Finding the strain along [111] under uniaxial stress that gives PbSe (rock salt) a target volume per atom

Using PBE in ABINIT, the strain along [111] under uniaxial stress was adjusted from run to run to bring the volume per atom of PbSe (rock salt) to 29.895 Å³, within 0.010 Å³. The available settings are limited to -3, -2, -1 and 0 %.

The first run, at 0 %, gives 29.995 Å³.

It is known that stretching a crystal usually gives it more volume. As the value at this point was too high, −1 % was chosen next and returned 29.896 Å³. That lies close enough to 29.895 Å³, and the search stops after two runs.